**A screen of crystals that contain barium for a chosen mean nearest-neighbour distance**

Using MACE-MPA-0 in MACE 0.3.16, we calculate the mean nearest-neighbour distance of 11 crystals that contain barium one by one until a value of 2.0976 Å, within 0.0300 Å, is found. The table below lists the known mean atomic mass of every candidate.

```
candidate     structure  mean atomic mass (u)
BaSrCu2Ge6         Amm2                    79
Ba2SrPbO         P4/mmm                   117
Ba2YNbO6          Fm-3m                    55
Ba2SrTi3O9        P-3m1                    43
BaRh2As2         I4/mmm                    99
BaSrTi2O6         Fm-3m                    42
BaMgC2O6           R-3m                    28
BaGeO3         P6_3/mmc                    52
BaMg2          P6_3/mmc                    62
K3Ba2NaSn2O8         P1                    49
BaFe2As2         I4/mmm                    80
```

Among crystals that contain barium, a higher mean atomic mass has mostly gone together with a larger mean nearest-neighbour distance in earlier results, and the choice of candidates is guided by this. We start with BaFe2As2, which gives 2.5304 Å. With the result above the target, we continue with Ba2YNbO6, whose mean atomic mass is lower at 55 u. It gives 2.2491 Å. A linear estimate from the last two results places the target near a mean atomic mass of 42 u. The closest remaining candidate is BaSrTi2O6 (42 u), which yields 2.1600 Å. The last two results define a straight line that reaches the target at a mean atomic mass of about 33 u. The nearest candidate still available is BaMgC2O6, with 28 u, and its result is 1.5453 Å. For the wanted crystal, the guiding rule and the computed results point to a mean atomic mass in the range from 28 u to 42 u. None of the candidates not yet tried lies within that range, and so the search stops after the four runs. The nearest value we obtained was 2.1600 Å, for BaSrTi2O6.